**Finding the biaxial strain in the (001) plane at which MgZn3O4 (Pmm2) reaches a target mean nearest-neighbour distance**

The task is to find the biaxial strain in the (001) plane at which MgZn3O4 (Pmm2) has a mean nearest-neighbour distance of 1.961 Å, to within 0.001 Å. Calculations with PBEsol, performed in VASP, provide the answer. Runs are available at -3, -2, -1 and 0 % and at no other settings.

A first calculation is made at 0 %. The result is 1.970 Å.

Because the current value is too high and stretching a crystal usually moves its atoms apart, the setting is moved accordingly. The run at −2 % gives 1.964 Å.

According to a straight line through the last two points, the target lies at roughly −3.0 %. At −3 %, the nearest available setting, the value is 1.960 Å.

This result lies within the tolerance of the target, and the search ends here.